Determination of the pressure yielding a specified change in volume per atom for TiIr3 (Cu3Au type)

For TiIr3 (Cu3Au type), the pressure that brings the change in volume per atom to -1.21 % within 0.09 % was sought through calculations with WC in GPAW. Results can be obtained at 2, 4, 6 and 8 GPa, and at no other settings.

The calculation at 6 GPa, the first of the series, gave -1.78 %. As the value was too low and the direction of change was not yet known, a second run was made at 2 GPa. It gave -0.61 %. By a linear estimate, the target is reached at about 4.1 GPa. The run at the nearest setting, 4 GPa, yielded -1.20 %. The target of -1.21 % was thus met within the tolerance, and no further runs were made.